## Matching a set electron mean free path at 300 K within a group of crystals that contain copper

An electron mean free path at 300 K of 18.88 nm, within 0.70 nm, is sought among 11 crystals that contain copper. Candidates are calculated one after another with PBEsol in the unnamed plane-wave code.

The Fermi velocity of every candidate is known from earlier calculations. It is listed in the following table.

| candidate | structure | mean Fermi velocity (×10⁵ m/s) |
|---|---|---|
| TiAlCuIr | F-43m | 2.75 |
| Ta2CuIr | I4/mmm | 4.49 |
| InNi2Cu | P4/mmm | 4.28 |
| AlCu2Ru | F-43m | 5.13 |
| NiCu3 | Cmmm | 4.57 |
| AlCu3 | P4/mmm | 9.98 |
| CuRh2 | I4/mmm | 3.25 |
| Al2CuAg | Pmm2 | 8.46 |
| ZrAlCu2 | Heusler | 7.18 |
| Cu2RuMo | P4/mmm | 3.55 |
| Hf2AlCu | P4/mmm | 3.91 |

Among crystals that contain copper, a higher Fermi velocity mostly goes with a longer electron mean free path at 300 K, according to earlier results. The search made use of this.

CuRh2 is calculated first. Its electron mean free path at 300 K comes out as 4.83 nm.

The value is too low. The search moves to a higher Fermi velocity. ZrAlCu2, with 7.18 ×10⁵ m/s, gives 6.83 nm.

The result is below the target. So the next candidate has a higher Fermi velocity: AlCu3, at 9.98 ×10⁵ m/s. It gives 18.60 nm.

The crystal meets the condition. The search took three runs.